A crystal with a chosen volume per atom among crystals of space group Fm-3m that contain oxygen

We look for a crystal among 9 crystals of space group Fm-3m that contain oxygen with a volume per atom of 13.34 Å³. A result within 0.05 Å³ counts. Each candidate is calculated on its own with LAK in VASP 6.6.1. The mean atomic mass of each candidate is already known. It is listed below.

```
candidate  mean atomic mass (u)
Ba2TaGaO6                 62.13
Ba2TiSnO6                 53.72
Ba2TaInO6                 66.64
Ba2TaAlO6                 57.86
K2WSnO6                   47.67
Ca2ZrSnO6                 38.61
SrCaRu2O6                 42.58
BaSn2PbO6                 67.79
Ca2ZrTiO6                 31.52
```

The choice was guided by earlier results for crystals of space group Fm-3m that contain oxygen. In that group, those with a higher mean atomic mass mostly have a larger volume per atom.

The first candidate is Ba2TaAlO6. Its volume per atom comes out as 12.99 Å³. This is too low. So we pick a crystal with a higher mean atomic mass: Ba2TaInO6, with 66.64 u. It gives 14.73 Å³. From the last two results, a straight line suggests a mean atomic mass near 59.63 u. We take Ba2TaGaO6, whose mean atomic mass is 62.13 u. The result is 13.50 Å³. After three runs, the search did not find the wanted crystal. Its mean atomic mass should lie between 57.86 u and 62.13 u, given the search rule and the results so far. We have no untried candidate with a mean atomic mass in that range. Of the crystals we tried, Ba2TaGaO6 came closest, with 13.50 Å³.